### A crystal with a specified electron affinity from among films that contain selenium

We sought which of 13 films that contain selenium has an electron affinity of 3.580 eV, within 0.060 eV, calculating the electron affinity one candidate at a time with PBE in GPAW. The following table collects the band gaps of the candidates, which are known from earlier calculations.

```
candidate            crystal structure                     film  band gap (eV)
Cs3RbNa2Au6Se6(010)                  –  11 Å, Na at the surface            1.4
GeSe2(100)                        Fdd2                   12.8 Å            1.2
ScSnSe2I(100)                    I-4m2                    9.0 Å            1.4
Bi2SeO2(101)                    I4/mmm                   11.2 Å            1.3
Ge2SnTeSe2(11-20)                 P3m1                    4.2 Å            1.0
ZrGeSeO3(001)                        –  11 Å, Se at the surface            0.3
CdSnTeSe(11-20)                    R3m                    6.5 Å            1.4
Cs2Se3(100)                     Cmc2_1                    8.1 Å            1.1
MgCdSeS(11-20)                     R3m                    4.2 Å            2.6
MgSe(110)                    rock salt                    9.7 Å            0.8
Cd3Te2Se(11-20)                   P3m1                    4.6 Å            1.9
BaSe(110)                    rock salt                    9.4 Å            2.0
Pb5SeS4(100)                      C2/m                   18.5 Å            0.6
```

Earlier results for films that contain selenium show that those with a larger band gap mostly have a smaller electron affinity. This guides the choice among the candidates.

We began with GeSe2(100), whose electron affinity comes out as 4.253 eV.

Being too high, this led us to a candidate with a larger band gap, namely Cd3Te2Se(11-20) (1.9 eV), for which the calculation gives 3.629 eV.

As this value agrees with 3.580 eV within the tolerance, this is the crystal sought, and the search ends here.